Calculations with HSE06 in VASP 6.6.1, one candidate at a time, should find which of 12 crystals that contain bismuth has a band gap of 1.3 eV within 0.1 eV. PBE provides the relaxed crystal structures that these calculations start from. The known mean atomic mass of all candidates appears in the following table.

\begin{tabular}{lr}
\hline
candidate & mean atomic mass (u) \\
\hline
Pb3Bi2 (P-3m1) & 207.9 \\
ScMn2BiO6 (R3) & 46.0 \\
Y2NbBiO7 (Imma) & 53.8 \\
Cs2BiPO4 (C2) & 71.2 \\
Cs2InBiBr4Cl2 (I4/mmm) & 98.0 \\
CaMg2Bi2 (P-3m1) & 101.3 \\
Cs2BiSbO4 (C2) & 82.6 \\
NaLi2Bi3S6 (C2/m) & 71.3 \\
CdBi2S4 (I-42d) & 94.1 \\
CuBiS2 (Pnma) & 84.2 \\
GaIn3Bi2As2 (P-4m2) & 122.7 \\
LaSc2BiO6 (R32) & 53.4 \\
\hline
\end{tabular}

Among crystals that contain bismuth, a higher mean atomic mass mostly goes with a smaller band gap, as earlier results show. The search uses this to choose its candidates.

The search starts with Cs2BiPO4, whose band gap comes out as 2.9 eV. The result lies above the target. We therefore turn to GaIn3Bi2As2, whose mean atomic mass of 122.7 u is higher, and obtain 0.0 eV. From a straight line through the last two results, the target corresponds to a mean atomic mass of about 99.6 u. Of the crystals left, Cs2InBiBr4Cl2 (98.0 u) fits best and returns 1.4 eV. With 1.4 eV, Cs2InBiBr4Cl2 meets the target of 1.3 eV, and the search ends after three runs.